**Selection from crystals that contain molybdenum by volume per atom**

Which of 12 crystals that contain molybdenum has a volume per atom of 14.927 Å³, within 0.300 Å³? To answer this, the volume per atom was calculated for one candidate at a time with PBE+D3(BJ) in VASP.

Below, the candidates are listed together with their mean atomic mass, which is known beforehand.

| candidate | structure | mean atomic mass (u) |
|---|---|---|
| ReMoS4 | Pm | 68.40 |
| TaW2MoSe8 | P3m1 | 106.36 |
| TaMoTe2Se2 | P3m1 | 115.01 |
| Mo4Se7S | Pm | 80.72 |
| VW2MoSe8 | P-6m2 | 95.53 |
| TiMoS4 | P-6m2 | 45.34 |
| VW2MoS8 | P-6m2 | 64.25 |
| ZrMoSe4 | Cm | 83.84 |
| Nb2Mo2TeSe7 | P3m1 | 88.18 |
| ReMoS4 | P-3m1 | 68.40 |
| W3MoO8 | P-6m2 | 64.62 |
| TaVMo2O11 | R3m | 39.99 |

In earlier results for crystals that contain molybdenum, a higher mean atomic mass usually came with a larger volume per atom. Candidates were selected with this in mind.

Calculation starts with TaW2MoSe8, which gives 20.191 Å³.

As the value is above the target, ReMoS4 (Pm) is chosen next for its lower mean atomic mass of 68.40 u, and it gives 17.024 Å³.

From a straight line through the two most recent results, the target corresponds to a mean atomic mass of roughly 43.27 u. The nearest remaining candidate, TiMoS4 (45.34 u), gives 17.730 Å³.

Against the expectation from the mean atomic mass, TiMoS4 moves the result away from the target, showing that other factors matter as well. As the value is above the target, TaVMo2O11 is chosen next for its lower mean atomic mass of 39.99 u, and it gives 14.863 Å³.

This crystal is therefore the one sought, and the search ends here.